The biaxial strain in the (100) plane at which KLaTi2O6 (P4/mmm) reaches a target mean nearest-neighbour distance

The task: find the biaxial strain in the (100) plane at which KLaTi2O6 (P4/mmm) has a mean nearest-neighbour distance of 2.1296 Å, to within 0.0020 Å. We compute with PET-OMat-S in UPET 0.3.1. Only -1.5, 0, +1.5 and +3 % are available as settings for the runs.

At 0 %, the first calculation yields 2.1159 Å. The current result is too low. We use the fact that stretching a crystal usually moves its atoms apart and choose +3 % as the next setting. This run gives 2.1378 Å. A linear estimate puts the target at about +1.9 %. The closest available setting is +1.5 %, which yields 2.1297 Å. The result meets the target 2.1296 Å within the tolerance, and we stop here after three runs.